The aim here is to find the share of Ga replaced by Al at which GaIr (CsCl type) attains a mean nearest-neighbour distance of 2.6100 Å, to within 0.0010 Å. The answer comes from calculations with PBEsol, run in VASP. Within this study, a crystal can be computed at 0, 25, 50, 75 and 100 % only.

At 100 %, the starting point, the calculation returns 2.5897 Å. The search began at the very edge of the available settings, and that first result fell short. The next step was therefore 50 %, and it produced 2.6050 Å. On a linear estimate from the last two runs, the target lies near 34 %. The nearest setting on offer is 25 %, with a result of 2.6100 Å. The result falls within the tolerance, which concludes the search.